Search for the biaxial strain in the (0001) plane that brings the density of HfMoN2 (P3m1) to 11.867 g/cm³, within 0.020 g/cm³, using PBEsol calculations in VASP 6.6.1. Calculations are limited to the settings -2.4, -1.6, -0.8 and 0 %.

Began at 0 % and got 11.741 g/cm³. -1.6 % next, because the value is too low and stretching a crystal usually lowers its density. Result: 12.022 g/cm³. The last two runs, joined by a straight line, meet the target at roughly -0.72 %. Using -0.8 %, the nearest available, gives 11.879 g/cm³. That meets the target of 11.867 g/cm³ within tolerance. No further runs needed.